Our target is a median optical transition energy of 2.0 eV for In3Os (P4_2/mnm), within 0.1 eV, and the setting to vary is the share of Os replaced by Fe. Each run is a PBEsol calculation in VASP. The choice is limited, as the calculations can be carried out only at 0, 25, 50 and 100 %.

The first run, at 0 %, gives 2.8 eV. The search began at an extreme setting, and the result came out too high. That leaves settings on one side only. Trying 50 % next gives 2.2 eV.

We are heading the right way but have not gone far enough, so 100 % comes next. It gives 2.0 eV. This falls within the tolerance of the target, and the search ends after three runs.

The table that follows brings together every run mentioned so far, in the order in which it was made.

\begin{tabular}{lr}
\hline
share replaced (\%) & median optical transition energy (eV) \\
\hline
0 & 2.8 \\
50 & 2.2 \\
100 & 2.0 \\
\hline
\end{tabular}